Among 8 crystals that contain tellurium, we are looking for one with a minimum direct gap of 3.3 eV, within 0.1 eV. We compute the minimum direct gap for one crystal after another, using SCAN+rVV10 in VASP.

We start from what earlier calculations tell us about the mean nearest-neighbour distance of each candidate:

```
candidate,mean nearest-neighbour distance (Å)
Te2C (Cmce),1.92
BeTe (P-3m1),2.45
Te2C (Pa-3),1.91
Te2C (rutile),1.91
ScRhTe (half-Heusler),2.70
ZnTe (zinc blende),2.62
TeO2 (P4_12_12),1.90
Bi2Te3 (R-3m),3.10
```

Among crystals that contain tellurium, earlier results show that a larger mean nearest-neighbour distance mostly comes with a smaller minimum direct gap. This guides which candidate we try next.

1. The first candidate is Te2C (Pa-3), which gives 1.4 eV.
2. With the value below the target, TeO2 is tried next for its smaller mean nearest-neighbour distance of 1.90 Å. The result is 3.3 eV.

That matches the target of 3.3 eV, and we can stop after two runs.